This section looks for the biaxial strain in the (110) plane at which the volume per atom of CdO (zinc blende) is 15.955 Å³, within 0.020 Å³. All runs use LDA in CP2K. The accessible settings are limited to -2, -1, 0, +1 and +2 %, and no intermediate values can be run.

The search starts at 0 %, which gives 15.850 Å³. So far the result is too low, and stretching a crystal usually gives it more volume. This points to +1 % as the next setting, which yields 15.944 Å³. This meets the target of 15.955 Å³ within the tolerance, and no further runs are needed after two runs.